A crystal with a target Young's modulus among crystals of space group Cmmm that contain nitrogen

Which of 12 crystals of space group Cmmm that contain nitrogen has a Young's modulus of 166.83 GPa, within 7.00 GPa? I calculated the Young's modulus for one candidate at a time, using SevenNet-0 in SevenNet.

Earlier calculations already give the mean nearest-neighbour distance of every candidate. They are listed below.

| candidate | mean nearest-neighbour distance (Å) |
|---|---|
| La2Sc4GaInN8 | 2.2490 |
| Sc2GaInN4 | 2.2368 |
| Nb4CN3 | 2.1948 |
| Zr3HfN4 | 2.2776 |
| YIn7N8 | 2.3496 |
| ScAlIn2N4 | 2.2213 |
| YAl7N8 | 2.0034 |
| YAlIn2N4 | 2.2428 |
| Nb5MoN6 | 2.0961 |
| YSc2InN4 | 2.3171 |
| Sc4GaInBi2N8 | 2.2500 |
| Ti6CN5 | 2.1240 |

For crystals of space group Cmmm that contain nitrogen, earlier results show a lower Young's modulus mostly in those with a larger mean nearest-neighbour distance. The search follows this.

1. I started with Ti6CN5. Its Young's modulus comes out as 390.79 GPa.
2. Too high. I moved to a larger mean nearest-neighbour distance with YIn7N8 (2.3496 Å), which gives 168.94 GPa.

This is the crystal in question. The search is finished after two runs.